# The strain along [1-100] under uniaxial stress at which Ag2F (CdI2 type) reaches a given density

The question here is what strain along [1-100] under uniaxial stress brings the density of Ag2F (CdI2 type) to 8.75 g/cm³, within 0.01 g/cm³. Runs with r2SCAN in the unnamed plane-wave code are used to find it. The settings covered by the runs are -1, 0, +1 and +2 %. No other settings can be checked with this data.

The search starts at 0 %, where the result is 8.77 g/cm³. At this point the value is too high. The search continues on the side given by the fact that stretching a crystal usually lowers its density, which leads to +2 % and a result of 8.71 g/cm³.

From a straight line through the last two points, the target lies at about +0.7 %. The run at +1 %, which is closest to that, gives 8.74 g/cm³. The result is within the tolerance, so the search stops here.